For Na6CdBr8 (Fm-3m), the aim is a density of 3.957 g/cm³, within 0.020 g/cm³, and the share of Na replaced by Li needed for it is sought through calculations with PBEsol in the unnamed code. Runs could be performed at 0, 33.3, 50, 83.3 and 100 % and at no other settings.

The first run, at 0 %, gives 3.573 g/cm³.

With the first run placed at the extreme end of the range and its result too low, the search could only move in one direction. 33.3 % was therefore tried next, giving 3.687 g/cm³.

The last step went the right way but not far enough, so the next run is at 83.3 %, further on. It gives 3.964 g/cm³.

The result falls within the tolerance, which concluded the search.

An interpolation between the runs puts exactly 3.957 g/cm³ at about 82.0 %.